The film height of ZnCl2 (single layer) should reach 2.76 Å within 0.01 Å. The biaxial strain in its plane is varied to find the point. Method: revPBE+D3(BJ), program: GPAW. Calculations can be done for -2, -1, 0, +1 and +2 % and for no other settings.

The search starts at +2 %, which gives 2.72 Å.

Run one was at an extreme setting. The value was below the target. Only one direction is left to search. +1 % was tried next. Result: 2.75 Å.

This lies within the tolerance. The search ends.